We have 16 crystals of space group R3m. We want one with a minimum direct gap of 1.47 eV, give or take 0.06 eV. Each candidate is calculated separately with LAK in VASP. The atoms were not relaxed in these runs. That step had been done before, with r2SCAN.

Each candidate comes with a known mean atomic mass. The table shows these values.

| candidate | mean atomic mass (u) |
|---|---|
| AlIn4As5 | 86.09 |
| Al2SbAs | 62.66 |
| HgZnTe2 | 130.29 |
| Sc3AlInN5 | 34.67 |
| NbInCS | 62.95 |
| YSc2Al2N5 | 30.28 |
| KAsCO | 35.51 |
| Cd5Te4S | 110.45 |
| InGaZnO4 | 44.85 |
| YNbNi2Sn2 | 89.44 |
| KSiAsO | 39.53 |
| Ca2AuN | 72.78 |
| Cd5SeS4 | 76.93 |
| ZnHgS2 | 82.52 |
| AlIn4P5 | 64.11 |
| Ba2AuN | 121.41 |

We can lean on earlier results for crystals of space group R3m. In those, the minimum direct gap is mostly smaller where the mean atomic mass is higher. So we pick candidates with that in mind.

We start with YNbNi2Sn2. The result is 1.02 eV. Too low. We move to AlIn4P5, whose mean atomic mass is lower at 64.11 u. That gives 1.92 eV. Use the last two results for a linear estimate. It gives a mean atomic mass near 76.78 u. The best match left is Cd5SeS4, at 76.93 u, which gives 1.49 eV. This is close enough to 1.47 eV. So this crystal is the one we wanted.